Question: which biaxial strain in the (111) plane brings the mean nearest-neighbour distance of NbRh3 (Cu3Au type) to 2.70 Å, within 0.01 Å? Method: MS0 in VASP 6.6.1. No setting other than -3, -2, -1 and 0 % is open for a run.

The first run, at −2 %, gives 2.67 Å. The last result was too low. The choice of the next setting follows from the fact that stretching a crystal usually moves its atoms apart. That setting is 0 %. It yields 2.73 Å. A linear estimate from the last two runs puts the target near −1.0 %. The run is made at −1 %, the closest available setting. The result is 2.70 Å. This lies close enough to the target of 2.70 Å. The search stops after three runs.